The task is to find the biaxial strain in the (100) plane that gives MoB (Cmcm) a Fermi velocity of 6.107 ×10⁵ m/s. The result may differ from the target by 0.010 ×10⁵ m/s. Each run uses r2SCAN in the unnamed code. The available settings are limited to 0, +1.2, +2.4 and +3.6 %.

At +3.6 %, the first run gives 5.840 ×10⁵ m/s. The first run was made at a setting at one end of the range, and its value was too low, so only settings on one side remain. The next run therefore uses +2.4 %, which gives 6.000 ×10⁵ m/s. A linear estimate from the last two runs puts the target near +1.6 %. The closest setting that can be used is +1.2 %. The run there gives 6.065 ×10⁵ m/s. A straight line through the last two runs reaches the target at about +0.4 %. The nearest available setting is 0 %. It gives 6.101 ×10⁵ m/s. This value is close enough to 6.107 ×10⁵ m/s. The search ends after four runs.